# Finding the pressure at which Cs2CaSnBr6 (P4/mmm) reaches a target volume per atom

Question: at which pressure does the volume per atom of Cs2CaSnBr6 (P4/mmm) reach 39.9 Å³, within 0.2 Å³? Calculations with PBE in GPAW 26.7.0 answer it. Runs are possible only at 0, 0.5, 1 and 2 GPa.

A run at 1 GPa opens the search with 38.2 Å³. Because pressure lowers the volume per atom, a value that is too low calls for a step toward 0 GPa. That run yields 40.0 Å³.

With this result inside the tolerance, the search ends. It takes two runs in all. Interpolation between the runs gives about 0.056 GPa for exactly 39.9 Å³.